## On the thickness of a film with (0001) faces required for a given band gap of MgSiO3 (R-3)

Calculations with PBE, performed in VASP, are used to determine the thickness of a film with (0001) faces at which MgSiO3 (R-3) attains a band gap of 3.19 eV, to within 0.04 eV. The set of settings at which calculations were possible is limited to 4.6, 9.1, 13.7 and 18.3 Å.

A first run is made at 9.1 Å, giving 4.02 eV. As the value is too high and the direction of change is not yet known, a further calculation is performed at 4.6 Å. It gives 3.19 eV. This value meets the target of 3.19 eV within the tolerance, so no further runs are required.